### Picking one of the crystals that contain calcium by its mean nearest-neighbour distance

The task is to find, among 15 crystals that contain calcium, a crystal with a mean nearest-neighbour distance of 2.643 Å give or take 0.040 Å. We work through the candidates one by one, using PBE in VASP.

The mean atomic mass of the candidates is already available and is listed here.

```
candidate	mean atomic mass (u)
Ca2Hf3PbO9 (P4/mmm)	64.45
Ca2ZrHfO6 (P4mm)	44.59
Ca2Zn3Si (R-3m)	50.73
CaMn2O3 (Cmmm)	32.99
Ca3BN3 (P4/mmm)	24.72
CaFe2P2 (I4/mmm)	42.74
Sr7CaZr8O24 (Pm-3m)	44.18
CaAl9Pt2 (P6/mmm)	56.09
CaCdF4 (P4/mmm)	38.08
Na3CaYSe4 (P-43m)	57.09
SrCaHfRuO6 (F-43m)	50.33
CaZrGa2Si2 (Imm2)	54.49
CaC2 (C2/c)	21.37
CaBi3 (Cu3Au type)	166.75
NaCaLaBr6 (P312)	75.71
```

When choosing among crystals that contain calcium, it helps that a higher mean atomic mass has mostly gone with a larger mean nearest-neighbour distance in earlier results for such crystals. We let this guide the search.

The search opens with Na3CaYSe4, whose calculated mean nearest-neighbour distance is 2.826 Å.

The value lies above the target, so we turn to Sr7CaZr8O24, whose mean atomic mass of 44.18 u is lower. It comes out at 2.256 Å.

Joining the last two results with a straight line points to a mean atomic mass of about 52.95 u. Among the remaining crystals, CaZrGa2Si2 is closest with 54.49 u. It yields 2.567 Å.

A linear estimate from the last two results suggests a mean atomic mass of roughly 57.01 u. CaAl9Pt2, with 56.09 u, is the nearest candidate left, and its result is 2.632 Å.

This is the crystal that meets the target, found after four runs.